To locate the biaxial strain in the (001) plane that brings the volume per atom of Al4SiGeS10 (Pmn2_1) to 22.215 Å³ (tolerance 0.050 Å³), we carried out a series of PET-OMat-S calculations with UPET. Calculations are available only at the following settings: -0.8, 0, +0.8 and +1.6 %.

The first run, at 0 %, gives 21.894 Å³. Because stretching a crystal usually gives it more volume, a value that is too low indicates on which side the target lies. The next run was therefore made at +0.8 % and yielded 22.127 Å³. Since the last step was in the correct direction but insufficient, we continued to +1.6 %, which gives 22.360 Å³. Between the neighbouring settings +0.8 % and +1.6 %, the computed values enclose the target of 22.215 Å³, yet both lie outside the tolerance. The best available result is therefore that of +0.8 %, 22.127 Å³. On linear interpolation, the target would be reached at approximately +1.10 %.